Goal: an effective hole mass of 2.11 mₑ for Ga3Fe (P4_2/mnm), within 0.05 mₑ, by tuning the biaxial strain in the (001) plane. Calculations: LAK in VASP. I used structures relaxed beforehand with r2SCAN. The settings open to me are -1.2, 0, +1.2 and +2.4 %, and nothing else.

The first run, at +2.4 %, gives 0.80 mₑ. My starting point was already at the end of the range, and the result there was too low. That leaves only one direction to go, so the next run was +1.2 %, which gave 1.21 mₑ.

A straight line through the last two runs reaches the target at about -1.4 %. The nearest setting available is -1.2 %, which gives 2.08 mₑ. Good enough: the result is within tolerance, and I made three runs in total.